Task: find the biaxial strain in the (0001) plane at which CaZn2Sb2 (P-3m1) has a volume per atom of 24.41 Å³ ± 0.06 Å³, using PBEsol in the unnamed code. Runs can be done only at -2, -1, 0, +1 and +2 %.

The first run, at 0 %, gives 24.74 Å³. The current result is too high. Because stretching a crystal usually gives it more volume, the step goes to −1 %. It gives 24.43 Å³. That meets the target 24.41 Å³ within the tolerance. Search complete after two runs.